## Which of the crystals of space group P-3m1 meets a target formation energy

Which of 11 crystals of space group P-3m1 has a formation energy of -0.6771 eV/atom, within 0.0600 eV/atom? The formation energy is calculated with PBE in SIESTA 5.4.2, one candidate at a time. Each candidate's mean atomic mass is known in advance and listed below.

```
candidate  mean atomic mass (u)
TaWC2                     97.20
HfCrN2                    64.62
CrAuTe2                  126.04
Ni3IrSi2                  70.74
CdSn2Te3                 122.10
Co2NiPt3                 126.97
Sc2AlN3                   26.49
Hf2TiCN2                  74.15
FeNi3Si2                  48.02
NaLiSn4O6                 50.06
Ta5VC6                    85.65
```

Within crystals of space group P-3m1, earlier results indicate that the formation energy is mostly higher where the mean atomic mass is higher. This guides which candidate comes next.

Candidate one is NaLiSn4O6, at -1.2828 eV/atom. Below the target. Next is Ta5VC6, whose mean atomic mass is higher at 85.65 u, giving -0.6424 eV/atom. With this result, the crystal sought is found after two runs.